This protocol describes a search for the pressure at which the mean nearest-neighbour distance of Ti6GaBSb (P-6) equals 2.465 Å within 0.004 Å. All runs use SevenNet-0 in SevenNet 0.13.0. Each run must use one of the settings 0, 4, 8, 12 and 16 GPa. Other settings are not available.

The starting point is 0 GPa, with a result of 2.550 Å. Known from physics: pressure usually brings the atoms closer together. With the current value too high, the search moves to 4 GPa and obtains 2.528 Å.

A straight line through the last two runs reaches the target at about 15.5 GPa. The nearest available setting is 16 GPa, which gives 2.467 Å. The target is reached within the tolerance after three runs, and the search is complete.